### Selecting from crystals that contain indium by band gap

We search 11 crystals that contain indium for a band gap of 1.90 eV. The tolerance is 0.07 eV. Candidates are calculated one after the other with PBEsol in GPAW with local orbitals. All geometries had been optimized with r2SCAN before this work. Below, each candidate appears with its known mean atomic mass.

| candidate | structure | mean atomic mass (u) |
|---|---|---|
| RbInTe2 | I4/mcm | 113.87 |
| Sc2In2As3F3 | C2 | 60.13 |
| In2Cu3Sn | Amm2 | 89.83 |
| Sc2In2P3F3 | C2 | 46.95 |
| In2Ge2O7 | C2/m | 44.26 |
| In3As2P | I-4m2 | 87.55 |
| In4Sb3P | Pmm2 | 106.94 |
| In2GeTe2S2 | Imm2 | 88.80 |
| In4CuAu | I422 | 119.97 |
| In4AsP3 | Cm | 78.39 |
| Sc2In2N3F3 | C2 | 41.86 |

For crystals that contain indium, mean atomic mass and band gap mostly move in opposite directions in earlier results. A higher mean atomic mass therefore suggests a smaller band gap.

The first candidate is In4AsP3. Its band gap comes out at 0.29 eV.

Below the target, the search moves to a lower mean atomic mass and takes In2Ge2O7 (44.26 u). This gives 1.89 eV.

This crystal matches the target of 1.90 eV. No further candidates are needed.